This search covers 12 crystals of two elements and looks for a minimum direct gap of 4.16 eV within 0.20 eV, using PBE0 as implemented in VASP for one candidate after another.

Earlier calculations give the mean nearest-neighbour distance for each candidate, as listed below.

| candidate | mean nearest-neighbour distance (Å) |
|---|---|
| HgS (wurtzite) | 2.5632 |
| CdTe (P6_422) | 2.8645 |
| ZnTe (P6_422) | 2.6931 |
| BP (zinc blende) | 1.9561 |
| ZnS (wurtzite) | 2.3457 |
| MgS (wurtzite) | 2.4473 |
| Si3N4 (P6_3/m) | 1.7288 |
| BeO (rock salt) | 1.8054 |
| CdS (wurtzite) | 2.5474 |
| GaSb (zinc blende) | 2.6539 |
| InN (wurtzite) | 2.1555 |
| BaO (rock salt) | 2.7643 |

Earlier results for crystals of two elements show that those with a larger mean nearest-neighbour distance mostly have a smaller minimum direct gap. We use this to guide the choice among the candidates.

The first candidate is BeO. Its minimum direct gap comes out as 11.53 eV. Too high. The next candidate is BaO, with a larger mean nearest-neighbour distance of 2.7643 Å, and it gives 4.03 eV. That is close enough to 4.16 eV, and this crystal is the one we were after.